Which of 15 aluminium-doped crystals reaches a substitution energy of 1.2 eV, within 0.2 eV? Each candidate is calculated in turn with PBEsol in the unnamed code. For each candidate the change in volume per atom is known from earlier calculations and appears in the following table.

<table>
<tr><th>candidate</th><th>crystal structure</th><th>defect</th><th>change in volume (%)</th></tr>
<tr><td>Ga2InN3</td><td>Cm</td><td>Al-doped, cell of 24 atoms</td><td>-3.17</td></tr>
<tr><td>Cr3Si</td><td>Pm-3n</td><td>Al-doped, cell of 32 atoms</td><td>0.64</td></tr>
<tr><td>Ti4Co7Ge6</td><td>Im-3m</td><td>Al-doped, cell of 34 atoms</td><td>0.04</td></tr>
<tr><td>ScZnInO4</td><td>R3m</td><td>Al-doped, cell of 28 atoms</td><td>-2.92</td></tr>
<tr><td>MgZnO2</td><td>P3m1</td><td>Al-doped, cell of 32 atoms</td><td>0.11</td></tr>
<tr><td>BeCdGe2As4</td><td>I-4</td><td>Al-doped, cell of 40 atoms</td><td>-0.11</td></tr>
<tr><td>CdCu2GeSe4</td><td>I-42m</td><td>Al-doped, cell of 32 atoms</td><td>-0.30</td></tr>
<tr><td>Sc2GeTe4</td><td>I-4m2</td><td>Al-doped, cell of 35 atoms</td><td>-0.46</td></tr>
<tr><td>GaAgO2</td><td>Pna2_1</td><td>Al-doped, cell of 32 atoms</td><td>-0.70</td></tr>
<tr><td>NiSi</td><td>P2_13</td><td>Al-doped, cell of 32 atoms</td><td>0.21</td></tr>
<tr><td>Ti2GaN</td><td>P6_3/mmc</td><td>Al-doped, cell of 32 atoms</td><td>0.21</td></tr>
<tr><td>FeCo2Si</td><td>Heusler</td><td>Al-doped, cell of 32 atoms</td><td>1.07</td></tr>
<tr><td>InTe</td><td>rock salt</td><td>Al-doped, cell of 32 atoms</td><td>-0.86</td></tr>
<tr><td>SiGe7</td><td>Pmn2_1</td><td>Al-doped, cell of 32 atoms</td><td>0.55</td></tr>
<tr><td>SiSn</td><td>Ama2</td><td>Al-doped, cell of 32 atoms</td><td>-0.10</td></tr>
</table>

In aluminium-doped crystals, as earlier results show, the substitution energy mostly rises with the change in volume per atom, being higher where the change in volume per atom is larger, and the choice follows this.

The first candidate is Al-doped Sc2GeTe4, with a substitution energy of -0.1 eV. This result is too low, so a crystal with a larger change in volume per atom is taken next: Al-doped Cr3Si, with a change in volume per atom of 0.64 %. It gives 1.3 eV. The result meets the target of 1.2 eV within the tolerance, so this is the crystal sought.